Finding the pressure that gives SiO2 (I4/mmm) a target change in volume per atom

This search asks which pressure gives SiO2 (I4/mmm) a change in volume per atom of −6.14 %, within 0.30 %. The calculations are done with PBEsol in VASP 6.6.1. Runs can be done at 3, 6, 9 and 12 GPa, but not at any setting in between or beyond.

At 12 GPa, the first result is −7.92 %.

Starting at one end of the range gave a value below what we want. From here the search can only go one way, so we try 9 GPa. The result is −6.13 %.

That meets the target of −6.14 %. The search is complete after two runs.